Calculations with PBEsol in VASP were made one candidate at a time to find which of 10 crystals that contain aluminium had a formation energy of −0.46 eV/atom, with a tolerance of 0.05 eV/atom.

Values of the mean nearest-neighbour distance, known for each candidate from earlier work, are given in the table below.

| candidate | mean nearest-neighbour distance (Å) |
|---|---|
| TaAl3Co6Ni2 (Pmm2) | 2.4361 |
| AlCuBi2P2 (C2) | 2.4214 |
| AlIn2N3 (Cm) | 1.9958 |
| Al2Ga2Sb3P (P3m1) | 2.5398 |
| Al3Ga3WO12 (R3) | 1.8921 |
| Al2Ni2CuAg5 (Pm) | 2.6260 |
| Al3Ru (R-3m) | 2.6069 |
| AlGaAg2Te4 (I-4) | 2.6619 |
| Al2CoPt2 (Imm2) | 2.4730 |
| ScAlGaN3 (Cc) | 1.9323 |

Among crystals that contain aluminium, a larger mean nearest-neighbour distance had mostly gone with a higher formation energy in earlier results. The choice of candidates followed this trend.

For Al2Ga2Sb3P, the first candidate, the formation energy was −0.15 eV/atom.

This was too high, so a crystal with a smaller mean nearest-neighbour distance was taken next: AlCuBi2P2, whose mean nearest-neighbour distance was 2.4214 Å. It gave 0.06 eV/atom.

Against expectation, the result for AlCuBi2P2 lay further from the target, showing that the mean nearest-neighbour distance was not all that counted. Further candidates followed. Since the result was too high, the search moved to AlIn2N3, a crystal with a smaller mean nearest-neighbour distance of 1.9958 Å. Its value was −0.45 eV/atom.

This crystal was therefore the one sought, and the search ended after three runs.